PBE+D3(BJ) calculations in the unnamed plane-wave code, one candidate at a time, seek a maximum gap near the Fermi level of 2.19 eV (within 0.10 eV) among 10 point defects in crystals that contain chlorine.

Earlier calculations give the following values of distance to the site's neighbours for the candidates:

| candidate | crystal structure | defect | mean distance to neighbours (Å) |
|---|---|---|---|
| SbI3Cl8 | P-1 | O-doped, cell of 36 atoms | 1.8466 |
| ZrPCl | P3m1 | O-doped, +2.4% biaxial strain in the (0001) plane, cell of 27 atoms | 2.1188 |
| Cd2BrCl3 | P3m1 | S-doped, cell of 24 atoms | 2.6031 |
| ScCl3 | R-3 | Te-doped, +1.5% biaxial strain in the (0001) plane, cell of 32 atoms | 2.8739 |
| CuHClF | R3m | Co-doped, −1% biaxial strain in the (0001) plane, cell of 32 atoms | 2.3394 |
| Zr2TiSnN4Cl4 | Fmm2 | Hf-doped, cell of 36 atoms | 2.1257 |
| CaCl2 | R-3m | Br-doped, cell of 48 atoms | 2.8851 |
| VBrCl | Cm | Se-doped, cell of 36 atoms | 2.4669 |
| CaMgCl4 | C2/m | O-doped, cell of 36 atoms | 2.1726 |
| MgZnCl4 | C2/m | Bi-doped, +1.6% biaxial strain in the (100) plane, cell of 36 atoms | 2.8452 |

Earlier results for point defects in crystals that contain chlorine show that a larger distance to the site's neighbours mostly goes with a larger maximum gap near the Fermi level. This guides the choice among the candidates.

1. Starting with Bi-doped MgZnCl4 gives 3.13 eV.
2. Too high. Next is Se-doped VBrCl, whose distance to the site's neighbours is smaller at 2.4669 Å, giving 1.03 eV.
3. The last two results, joined by a straight line, reach the target at a distance to the site's neighbours of about 2.6759 Å. Of the remaining crystals, S-doped Cd2BrCl3 with 2.6031 Å is closest. It gives 2.45 eV.

Search ended without a match after three runs. From the results and the search rule, the wanted crystal should have a distance to the site's neighbours between 2.4669 Å and 2.6031 Å, but no untried candidate falls in that range. Closest result: S-doped Cd2BrCl3, at 2.45 eV.